### Volume per atom across crystals that contain cadmium and the search for a target value

Using optB88-vdW in CP2K, the volume per atom of 11 crystals that contain cadmium is calculated one at a time until one comes to 35.374 Å³, within 0.400 Å³. The table below gives the known mean atomic mass of each candidate.

| candidate | structure | mean atomic mass (u) |
|---|---|---|
| SrCd2As2 | P-3m1 | 92 |
| Cd3As2 | Pn-3m | 97 |
| CdS | zinc blende | 72 |
| CdS | P6_3mc | 72 |
| Zn2Cd2TeS3 | R3m | 72 |
| GaCd2AgSe4 | I-42m | 90 |
| Cd3Br3ClF2 | Fmm2 | 72 |
| SrCd2Ge2 | I4/mmm | 92 |
| Cd5Hg2Te6Se | Imm2 | 129 |
| CdPb3Se4 | Pm-3m | 131 |
| Na2Cd3Te4 | P-43m | 99 |

In earlier results for crystals that contain cadmium, the ones with a higher mean atomic mass were mostly also the ones with a larger volume per atom, and that guided the order of the search.

Starting with CdS (zinc blende), the result was 26.449 Å³.

That is too low, so the next candidate has a higher mean atomic mass: Cd5Hg2Te6Se, with 129 u. It gave 35.826 Å³.

The result lies above the target. The next candidate was Na2Cd3Te4, with a lower mean atomic mass of 99 u, and it gave 35.596 Å³.

Since that is close enough to 35.374 Å³, this crystal is the one the search was meant to find, and the search ends after three runs.